### Searching films that contain arsenic for a wanted electron affinity

There are 14 films that contain arsenic to choose from. We look for one with an electron affinity of 3.807 eV, within 0.040 eV. The electron affinity is calculated with LDA in SIESTA 5.4.2, one candidate at a time. These calculations start from structures relaxed with PBEsol. Previous calculations provide the band gap for all candidates. They are listed in the following table.

```
candidate	crystal structure	film	band gap (eV)
Ga2AsP(11-20)	R3m	3.9 Å	1.67
Al2InAsN2(11-20)	P3m1	3.5 Å	1.83
AlGa4InAs6(010)	Cm	12.2 Å	0.87
AlGa2As3(010)	Imm2	6.0 Å	0.22
Al6SbAsP4(010)	Cm	17.9 Å	0.52
Ga4InAs5(100)	I-4	9.1 Å	0.86
In3SbAs2(11-20)	P3m1	8.8 Å	0.80
InBAs2(11-20)	R3m	7.6 Å	0.48
BaSrZnAs2(11-20)	P3m1	8.7 Å	0.85
B2SbAs(11-20)	R3m	8.9 Å	0.31
In2AsP(11-20)	R3m	8.5 Å	1.12
Al3Ga2As3P2(010)	Cm	4.0 Å	1.87
In5SbAs4(100)	I-4m2	8.8 Å	0.71
Al3In2AsP4(11-20)	R3m	8.0 Å	1.30
```

Among films that contain arsenic, a larger band gap mostly goes with a smaller electron affinity. This is known from earlier results. It guides the choice of candidates.

InBAs2(11-20) is calculated first. Its electron affinity is 4.477 eV. The last result is too high. We therefore try In2AsP(11-20), whose band gap of 1.12 eV is larger. This gives 4.032 eV. By a straight line through the last two results, we need a band gap of about 1.44 eV. Al3In2AsP4(11-20) has 1.30 eV, the nearest value left. Its result is 4.225 eV. Here the rule of thumb does not hold. The result for Al3In2AsP4(11-20) went the wrong way. The band gap is not the only thing that counts. We try further candidates. We are above the target. Next is Ga2AsP(11-20), with a larger band gap of 1.67 eV. Its result is 3.784 eV. The result is close enough to the target. This crystal is the answer.